Which of 13 crystals of space group R3m has an effective electron mass of 0.417 mₑ, within 0.020 mₑ? We calculate the effective electron mass one candidate at a time with r2SCAN in VASP.

Earlier calculations provide the following values of band gap for the candidates.

```
candidate    band gap (eV)
GaAsO3                3.35
Mg5Te4S               2.47
ZnGaIn3CdO8           1.77
Cd5Te3Se2             0.66
FeSbO3                1.75
CuSiSbS               0.45
Al3B4N7               3.68
Cs2CdSeSO6            3.82
Al2In3P5              1.57
ScGaO3                2.65
Mg3Zn4HgS8            2.30
CdHgS2                0.50
Zn2Cd3Se2S3           1.20
```

In crystals of space group R3m, a larger effective electron mass mostly goes with a larger band gap, according to earlier results. This guides the search.

1. The first candidate is GaAsO3. Its effective electron mass comes out as 0.374 mₑ.
2. This is too low, so we pick a crystal with a larger band gap: Al3B4N7, at 3.68 eV. It gives 0.421 mₑ.

That is the crystal we were after. The search ends.